I looked for a crystal among 12 crystals of space group I4_1/amd with a volume per atom of 16.11 Å³ within 0.50 Å³, calculating one candidate at a time with r2SCAN+rVV10 in VASP.

For every candidate, the mean atomic mass is known in advance:

| candidate | mean atomic mass (u) |
|---|---|
| BiO2 | 80.33 |
| NaReO4 | 45.53 |
| LaVO4 | 42.31 |
| IrO2 | 74.74 |
| NaBiS2 | 74.02 |
| Si | 28.09 |
| LiInO2 | 38.44 |
| Sn | 118.71 |
| Ge | 72.63 |
| TiO2 | 26.62 |
| LiGaO2 | 27.17 |
| CsReO4 | 63.85 |

Earlier results for crystals of space group I4_1/amd show that those with a higher mean atomic mass mostly have a larger volume per atom. I used this to choose the candidates.

CsReO4 comes first. The calculation gives 20.62 Å³.

Since the value is too high, the next choice is LaVO4, whose mean atomic mass is lower at 42.31 u. The result is 15.06 Å³.

The linear estimate from the last two results is a mean atomic mass of about 46.38 u. The closest remaining candidate is NaReO4, at 45.53 u, giving 15.77 Å³.

This is the crystal in question. The search is finished after three runs.